Aim: to find which of 11 crystals of two elements has an elastic constant C33 of 57 GPa, within 2 GPa. The elastic constant C33 is calculated with PBE+D3(BJ) in GPAW, one candidate at a time. The volume per atom of each candidate is known from earlier calculations and is listed below.

```
candidate         volume per atom (Å³)
WS2 (R3m)                       17.351
TaS2 (CdI2 type)                18.458
ZnO (wurtzite)                  12.068
Bi2S3 (R-3m)                    25.402
BaCl2 (P-62m)                   28.959
WO2 (P6_3/mmc)                  11.508
WSe2 (P6_3/mmc)                 19.800
CdCl2 (R-3m)                    24.854
SiS2 (I-42d)                    21.292
Sb2S3 (R-3m)                    23.519
CuBr2 (P4/mmm)                  29.776
```

Earlier work on crystals of two elements shows that a larger volume per atom is mostly found together with a lower elastic constant C33, and this is used to direct the search.

The first candidate is WO2, and its elastic constant C33 comes out at 60 GPa. Above target. Next: ZnO, larger volume per atom (12.068 Å³). Result: 206 GPa. For ZnO the value moved in the wrong direction. The volume per atom is thus not the only factor, and further candidates are calculated. Since the value lies above the target, CuBr2 is chosen for its larger volume per atom of 29.776 Å³. Its result is 19 GPa. The last two results, taken on a straight line, point to a volume per atom of about 26.178 Å³. The next candidate is therefore Bi2S3 (25.402 Å³), giving 40 GPa. Linear estimate from the last two results: a volume per atom of about 21.861 Å³. The closest candidate left is SiS2, at 21.292 Å³, which gives 56 GPa. This crystal meets the target of 57 GPa, which concludes the search after five runs.